**Effect of biaxial strain in the (001) plane on the volume per atom of MnSe2 (Pa-3)**

The question is which biaxial strain in the (001) plane brings the volume per atom of MnSe2 (Pa-3) to 16.610 Å³, within 0.060 Å³. It is answered with PBEsol in the unnamed plane-wave code. Values are available at 0, +1, +2 and +3 %. Other settings have no entries.

At +1 %, the first run gives 16.486 Å³. The last value was too low. It is known that stretching a crystal usually gives it more volume. The next run therefore uses +2 %, and the result is 16.763 Å³. The search ends without a match. The target, 16.610 Å³, falls between the results for +1 % and +2 %. These are neighbouring settings, but neither is close enough. +1 % comes closest, at 16.486 Å³. Linear interpolation puts the target near +1.4 %.